This section determines the pressure at which GeN2 (Pa-3) has an electronic permittivity of 6.95, to within 0.03, using PBEsol calculations in VASP 6.6.1. Only a fixed set of settings could be run, namely 0, 5, 10, 15 and 20 GPa.

My first calculation was made at 20 GPa and gave 6.69.

At the extreme setting used first, the result came out too low. This left settings on one side only, and the following run, at 10 GPa, gave 6.95. This is within the tolerance, so the search ended there after two runs.